We sought the biaxial strain in its plane at which the mean nearest-neighbour distance of GaGeSbTe4 (single layer) reaches 2.953 Å, within 0.002 Å, using PBE calculations in VASP. Within this study, runs can be made at 0, +1.2, +2.4 and +3.6 % and at no other setting.

Our initial setting of +2.4 % gives 2.942 Å. At this stage the result was too low. It is known that stretching a crystal usually moves its atoms apart, so +3.6 % was chosen next, giving 2.954 Å.

No further settings were tried, as this value falls within the tolerance. The search thus required two runs. Between the runs, interpolation places 2.953 Å at about +3.50 %.